This section determines the share of Cl replaced by Br at which the formation energy of SrCaCl4 (R-3m) reaches -2.159 eV/atom, within 0.020 eV/atom, using PBE calculations in Quantum ESPRESSO 7.5. Runs can be carried out at 0, 25, 50, 75 and 100 %, and at no other setting.

The opening run is made at 75 % and gives -2.216 eV/atom.

The value is below the target, but one result cannot show how the setting should change. A second run at 100 % gives -2.150 eV/atom.

This is within the tolerance, and the search ends after two runs.